At which pressure does the minimum direct gap of GaAlP2 (P3m1) come to 1.64 eV, within a tolerance of 0.02 eV? To answer this, a series of WC calculations was run in FLEUR MaX-R8.1. The calculations start from crystal structures that had already been relaxed with PBEsol. Calculations are available only at 0, 2, 4 and 8 GPa, so the answer can be given only in terms of these settings.

A first calculation at 0 GPa gives a value of 1.54 eV.

With the first run at one end of the range producing a value that was too low, only settings lying on one side were left to examine. Of these, 2 GPa came next, and the result was 1.63 eV.

This lies within the tolerance of the target, and the search therefore ends here.